# Screening crystals that contain rubidium for a target density of states near the Fermi level

Among 8 crystals that contain rubidium, we look for one whose density of states near the Fermi level lies within 0.030 states/eV per atom of 0.425 states/eV per atom. The calculations use GPAW at the PBE level, one candidate at a time. Before these calculations, all structures had been relaxed with PBEsol. The table below gives the known mean atomic mass of every candidate.

```
candidate,mean atomic mass (u)
RbMnTe2 (I-4m2),99
RbSn2PCl6 (P4/mmm),57
RbLaCuO3 (Imm2),56
RbHg2 (Imma),162
Rb2Sn2O5 (P4/mmm),54
RbLaSn2S6 (P4/mmm),65
RbTiPBr2 (P-6m2),65
RbAuTe2 (P6_3/mmc),134
```

Among crystals that contain rubidium, a higher mean atomic mass has mostly gone with a higher density of states near the Fermi level in earlier results. The search uses this to decide which candidate to try.

The search starts with RbTiPBr2. Its density of states near the Fermi level comes out at 0.271 states/eV per atom.

Since the value is too low, RbMnTe2 is tried next because of its higher mean atomic mass of 99 u. Its result is 0.408 states/eV per atom.

With this result inside the tolerance, the crystal sought has been found.